## ZnS (P6_3mc): strain normal to the plane controlled by biaxial strain in the (0001) plane

For ZnS (P6_3mc), the biaxial strain in the (0001) plane is sought at which the strain normal to the plane comes to -0.449 % (within 0.090 %). The runs use r2SCAN in VASP. The accessible settings are limited to -1.6, -0.8, +0.8 and +1.6 %.

The search starts at -1.6 %, which gives 0.972 %. So far the value is too high, and a crystal that is stretched in a plane usually gets thinner across it. Hence the next run uses -0.8 %. Result: 0.495 %. Drawing a straight line through the last two results puts the target near +0.78 %. The run at +0.8 %, the nearest setting, gives -0.453 %. The result is close enough to -0.449 %, and the search is complete after three runs.